From a set of 13 crystals that contain aluminium, a crystal with an effective hole mass of 0.772 mₑ, within 0.040 mₑ, is to be found. For this, revPBE+D3(BJ) calculations in CP2K are carried out on one candidate after another. Structural relaxation had been performed separately, with PBEsol, before the values reported here were computed. Earlier calculations provide the minimum direct gap for every candidate. These values are given in the following table.

```
candidate            minimum direct gap (eV)
Al3GaInSb5 (Imm2)                       0.69
Al3Sb2P (I-4m2)                         0.92
AlGaIn2S6 (P-6m2)                       0.40
Al4GaInN6 (P3m1)                        1.58
AlGa2In2P5 (R3m)                        1.00
Al3GaInAs5 (Imm2)                       1.03
Al5SbAs4 (R3m)                          0.79
Al4GaAs4P (R3m)                         1.36
Al4Sb3As (P-43m)                        1.01
Al3GaInP5 (Imm2)                        1.54
Al2Ga2InAs5 (I-4m2)                     0.73
La2AlGaO6 (I4/m)                        3.65
Al3Cu2AgO6 (C2/m)                       2.13
```

Among crystals that contain aluminium, earlier results indicate that a larger minimum direct gap mostly goes with a larger effective hole mass. The search uses this as a guide.

Beginning with Al4Sb3As, the calculation yields an effective hole mass of 0.183 mₑ.

Since the value falls short of the target, the next candidate should have a larger minimum direct gap. The calculation for Al3Cu2AgO6, whose minimum direct gap is 2.13 eV, gives 1.476 mₑ.

A linear estimate through the last two points indicates a minimum direct gap of about 1.52 eV for the target. The remaining candidate nearest to this is Al3GaInP5, at 1.54 eV, which gives 0.321 mₑ.

Joining the last two results by a straight line places the target near a minimum direct gap of 1.77 eV. Among the candidates left, Al4GaInN6 (1.58 eV) is the closest, and its calculation yields 0.779 mₑ.

With this result inside the tolerance, the search identifies this crystal as the one sought.